# Selecting a crystal with a prescribed shear modulus from crystals that contain antimony

This section searches 10 crystals that contain antimony for a shear modulus of 73.9 GPa, with a tolerance of 1.0 GPa. Each candidate is calculated in turn with SevenNet-0 using SevenNet 0.13.0. For each candidate, the volume per atom is known from earlier calculations and is given below.

| candidate | volume per atom (Å³) |
|---|---|
| Si2Sb2O7 (Fd-3m) | 10.78 |
| Al6SbAsP4 (Cm) | 22.39 |
| Si3Sb4 (P6_3) | 32.65 |
| AlGa7SbP7 (Cm) | 21.72 |
| AlGaTlSb3 (Imm2) | 33.12 |
| Sr5Sb2PO12 (P-1) | 13.82 |
| NaLi2Lu3Rh3Sb3 (Imm2) | 18.38 |
| CaYSbS (P4/mmm) | 27.57 |
| Al2SbP (P-4m2) | 24.77 |
| LiLaSb2 (P4/nmm) | 26.67 |

For crystals that contain antimony, earlier results indicate that the volume per atom and the shear modulus mostly move in opposite directions: a larger volume per atom tends to accompany a smaller value of shear modulus. The choice of candidates follows this. Starting with Sr5Sb2PO12, the shear modulus is found to be 50.2 GPa. This result is too low, so the next candidate has a smaller volume per atom: Si2Sb2O7, with 10.78 Å³. It gives 73.6 GPa. This is the crystal that was looked for, and the search ends.